The band gap of InGaZnO4 (R3m) depends on the pressure, and the task is to find the setting at which it equals 1.17 eV within 0.01 eV. All calculations use PBEsol in the unnamed plane-wave code. For this question, the available settings are 0, 2.5, 5 and 10 GPa. Runs at any setting in between cannot be made.

The search begins at 10 GPa, where the result is 1.37 eV. With the first run at an extreme setting and its value too high, all remaining choices lay on one side. Of these, 5 GPa was taken next. Its result was 1.28 eV. The last two runs define a straight line that crosses the target at about -1.1 GPa. Of the available settings, 0 GPa is closest, and it yields 1.17 eV. This is within the tolerance, and the search ends here after three runs.